The strain along [0001] under uniaxial stress at which Ba3BPO7 (P6_3mc) reaches a target mean nearest-neighbour distance

We ask at which strain along [0001] under uniaxial stress the mean nearest-neighbour distance of Ba3BPO7 (P6_3mc) reaches 1.7779 Å within 0.0006 Å, and answer this with r2SCAN calculations in VASP. We compute this quantity only at -1.5, -0.75, 0, +0.75 and +1.5 %.

The search begins at 0 %, which yields 1.7749 Å. Because stretching a crystal usually moves its atoms apart and the present value is too low, we choose +1.5 % as the next setting. It gives 1.7812 Å. A straight line through the last two runs reaches the target at about +0.71 %. The nearest available setting, +0.75 %, gives 1.7781 Å. The result meets the tolerance, and no further runs are needed.